Which of 9 crystals of space group Cm has a shear modulus of 46.5 GPa, to within 0.3 GPa? To answer this, the shear modulus is calculated for individual candidates in turn, using MACE-MPA-0 in MACE. The table below lists the mean nearest-neighbour distance of each candidate, as known from earlier calculations.

```
candidate,mean nearest-neighbour distance (Å)
KEuAl2Au2,2.8207
Al8In2Sb4AsP5,2.4618
Al4B2As5P,2.2510
Al2Ga3InSb4As2,2.5894
KZrTiBiO6,2.0318
Li4SiGeO6,1.7735
Ga5In3SbAsP6,2.4579
Ga3In3AsP5,2.4554
MgZn4CdO6,2.0117
```

Among crystals of space group Cm, a larger mean nearest-neighbour distance has in earlier results mostly gone with a lower shear modulus. The choice of candidates is guided accordingly. The first candidate is Ga3In3AsP5, whose shear modulus comes out as 31.6 GPa. With the result too low, a candidate with a smaller mean nearest-neighbour distance is selected, namely Li4SiGeO6 at 1.7735 Å. It yields 46.5 GPa. This crystal matches the target of 46.5 GPa within the tolerance. The search ends after two runs.